Searching films that contain indium for a chosen ionisation energy

Among 8 films that contain indium, we look for an ionisation energy of 6.44 eV, within 0.02 eV. Calculations with PBE+D3(BJ) in VASP handle one candidate at a time. The crystal structures were relaxed beforehand with r2SCAN.

Each candidate's band gap is already known from past calculations. The table gathers them in one place.

| candidate | crystal structure | film | band gap (eV) |
|---|---|---|---|
| AlGa2InSb4(11-20) | R3m | 11.0 Å | 0.59 |
| InN(11-20) | wurtzite | 3.6 Å | 1.05 |
| In2O3(0001) | R-3c | 7.3 Å | 1.59 |
| GaInAs2(11-20) | R3m | 8.3 Å | 1.03 |
| AlGaInAs3(11-20) | P3m1 | 8.2 Å | 1.17 |
| AlGaIn4As6(010) | Cm | 18.9 Å | 0.52 |
| In5Sb2P3(11-20) | R3m | 8.7 Å | 1.00 |
| AlInSbP(11-20) | R3m | 8.6 Å | 1.14 |

Among films that contain indium, a larger band gap usually goes with a higher ionisation energy. The search uses this as a guide.

First up is In5Sb2P3(11-20), with a result of 4.89 eV.

That is too low, so the next candidate should have a larger band gap. The choice is In2O3(0001), whose band gap is 1.59 eV. It gives 6.43 eV.

That makes this crystal the answer. It took two runs to find it.